# Finding the strain along [111] under uniaxial stress that gives SrTiO3 (cubic perovskite) the right volume per atom

To settle which strain along [111] under uniaxial stress yields a volume per atom of 11.537 Å³ for SrTiO3 (cubic perovskite), within 0.004 Å³, a series of LDA calculations was run in the unnamed plane-wave code. Because runs can only be performed at 0, +0.5, +1 and +1.5 %, the question comes down to choosing among these settings.

The search begins at 0 %, where the result is 11.451 Å³. So far the result is too low. Physics offers a guide here: stretching a crystal usually gives it more volume. Following that hint, the next run uses +0.5 % and yields 11.479 Å³. Fitting a straight line to the last two points puts the target near +1.54 %. At +1.5 %, the nearest setting available, the result is 11.536 Å³. That falls inside the tolerance, which brings the search to a close.